Using PBE in the unnamed plane-wave code, I calculated the density for one candidate at a time, to find which of 10 crystals that contain cobalt reaches 7.4 g/cm³ within 0.1 g/cm³.

For all candidates the mean atomic mass was already available, as follows:

| candidate | mean atomic mass (u) |
|---|---|
| Co2CuAuSn2 (P-3m1) | 102.63 |
| Co7Sn4 (P-6m2) | 80.67 |
| Lu2Co3Si5 (Ibam) | 66.72 |
| AlCoAgO3 (Imm2) | 40.30 |
| AlCo3 (P-3m1) | 50.95 |
| ZnCoPdPt (Pmm2) | 106.45 |
| Mn3Ga2Co6Sb (P-3m1) | 64.97 |
| Co3PtSi2Ge2 (Amm2) | 71.66 |
| CoNiGe2 (Pmm2) | 65.72 |
| In4Co6AgPd (Pmm2) | 85.60 |

The search was guided by a trend seen in earlier results for crystals that contain cobalt, namely that a higher mean atomic mass mostly comes with a higher density.

I began with ZnCoPdPt, whose density came out as 12.6 g/cm³. To bring the value down, the next crystal needed a lower mean atomic mass. I took AlCo3, with 50.95 u, and the result was 7.3 g/cm³. This crystal is therefore the one sought, found after two runs.